Which of 12 crystals of space group R-3m has a mean nearest-neighbour distance of 2.6638 Å, within 0.0300 Å? We calculate the mean nearest-neighbour distance with PET-OMat-S in UPET, one candidate at a time. The table gives the known mean atomic mass of every candidate.

```
candidate	mean atomic mass (u)
Ca10As5Br4Cl	56.52
HfTiGe2	92.90
Li4NCl	12.87
CaSnN2	46.70
CaSi2	32.08
Y2ScAlN4	38.22
Cu6Au	82.61
Sb3As	110.05
Al2Co3Cu3	52.68
HfTiSi2	70.63
Li4TaCo3O8	32.09
HfTiC2	62.59
```

Among crystals of space group R-3m, a higher mean atomic mass has mostly gone with a larger mean nearest-neighbour distance in earlier results. This guides which candidate to try next.

Li4TaCo3O8 is the first candidate. Its result is 2.0470 Å. This is too low, so we move to a crystal with a higher mean atomic mass: HfTiGe2, with 92.90 u. It gives 2.6343 Å. The result is within the tolerance, so this is the crystal we were looking for.